Which of 13 crystals of three elements has a maximum zone-centre phonon frequency without LO shift of 545.25 cm⁻¹, within 30.00 cm⁻¹? The maximum zone-centre phonon frequency without LO shift is calculated with revPBE+D3(BJ) in CP2K, one candidate at a time. The table gives the known mean atomic mass for every candidate.

```
candidate        mean atomic mass (u)
SiGeO4 (Cmmm)                    27.5
LiBSe2 (P3m1)                    43.9
ZnGeN2 (R3m)                     41.5
TlBiI4 (Cmmm)                   153.5
ZnGeN2 (P3m1)                    41.5
As2Te2S (R3m)                    87.4
ZnSiN2 (P3m1)                    30.4
RbAgO (P4/nmm)                   69.8
SrSn2As2 (R-3m)                  95.0
GaCuSe2 (I-42d)                  72.8
Li3InSe2 (Cmme)                  48.9
CaSeO4 (F-43m)                   30.5
AgIO4 (I-42m)                    49.8
```

Earlier results for crystals of three elements show that those with a higher mean atomic mass mostly have a lower maximum zone-centre phonon frequency without LO shift. This guides the choice. The first candidate is GaCuSe2, with a maximum zone-centre phonon frequency without LO shift of 250.05 cm⁻¹. Too low. Next is ZnGeN2 (R3m), whose mean atomic mass is lower (41.5 u). Result: 753.61 cm⁻¹. Linear estimate from the last two results: mean atomic mass about 54.5 u. Closest remaining: AgIO4 at 49.8 u, result 695.26 cm⁻¹. A straight line through the last two results puts the target at a mean atomic mass of about 71.1 u. Nearest among those left is RbAgO (69.8 u), which gives 541.36 cm⁻¹. This crystal is therefore the answer, found after four runs.